Target: density equal to 4.17 g/cm³ within 0.20 g/cm³, among 16 crystals that contain tin. Method PET-OMat-S, code UPET, one candidate per run.

Mean atomic mass is available for all candidates beforehand:

| candidate | mean atomic mass (u) |
|---|---|
| Ni3Sn (Cu3Au type) | 74 |
| InNi3Pd3Sn (Pmm2) | 91 |
| NiCuAgSn (R3m) | 87 |
| AgAuSn2 (P3m1) | 136 |
| InCuSnBi (P3m1) | 127 |
| Mn3CuAu2Sn2 (Amm2) | 107 |
| Ca6SnBiN2 (Fm-3m) | 60 |
| VSn2SbO6 (Amm2) | 51 |
| SrSnS2 (P2_1/c) | 68 |
| Ni3Ag3Sn2 (Amm2) | 92 |
| Sr4Ca4Ge3Sn (Pm) | 71 |
| Si20Ge2SnPb (P1) | 43 |
| SiGeSnN4 (P2_1/m) | 39 |
| ZnSnAsP (R3m) | 72 |
| Si3Ge5SnPb (Cm) | 77 |
| Cu2ZnSnSe4 (Pmm2) | 78 |

Previous results for crystals that contain tin say that a higher mean atomic mass mostly means a higher density, at least within this group. The search relies on that. AgAuSn2 first: 9.37 g/cm³. Too high, so next a crystal with a lower mean atomic mass: Cu2ZnSnSe4 (78 u), which gives 5.44 g/cm³. A linear estimate through the last two runs gives about 59 u in mean atomic mass. The closest candidate not yet run is Ca6SnBiN2, at 60 u. It gives 4.19 g/cm³. That is close enough to 4.17 g/cm³ to be within the tolerance, so this crystal is the one sought.